For ZrTiO4 (Pmma), the question is which biaxial strain in the (001) plane gives a volume per atom of 12.59 Å³ within 0.02 Å³. It is answered with AM05 calculations, run in SIESTA 5.4.2. Runs are possible at -4.5, -3, -1.5 and 0 %, and not at any setting in between.

The result of the first run, at 0 %, is 12.84 Å³. Here the value is too high, and stretching a crystal usually gives it more volume. This points to -3 % as the next setting, which yields 12.60 Å³. This is within the tolerance of the target, so the search ends after two runs.